The task: find among 8 films with (111) faces that contain platinum one whose surface energy is 1.6 J/m², within 0.1 J/m². I worked through the candidates one at a time with PET-OMAD-S in UPET.

For each candidate, the mean nearest-neighbour distance is known from earlier calculations. Here are the values.

```
candidate   crystal structure    film  mean nearest-neighbour distance (Å)
In2Pt(111)       antifluorite   7.3 Å                                2.732
Cu3Pt(111)         Cu3Au type  10.8 Å                                2.565
Al2Pt(111)       antifluorite   3.4 Å                                2.478
PtSn2(111)           fluorite   7.6 Å                                2.761
Pt(111)                   fcc   9.2 Å                                2.759
HgPt3(111)         Cu3Au type   9.2 Å                                2.761
PtRu3(111)         Cu3Au type   4.4 Å                                2.531
TiPt3(111)         Cu3Au type  13.5 Å                                2.657
```

Earlier results offer a useful hint for films with (111) faces that contain platinum. Those with a larger mean nearest-neighbour distance mostly have a lower surface energy, so I chose with that in mind. The first candidate is PtRu3(111), and its surface energy comes out as 2.1 J/m². The result is above the target, so I picked Cu3Pt(111), whose mean nearest-neighbour distance is larger at 2.565 Å. It gives 1.6 J/m². That value is what I was looking for, so the search ends with this crystal.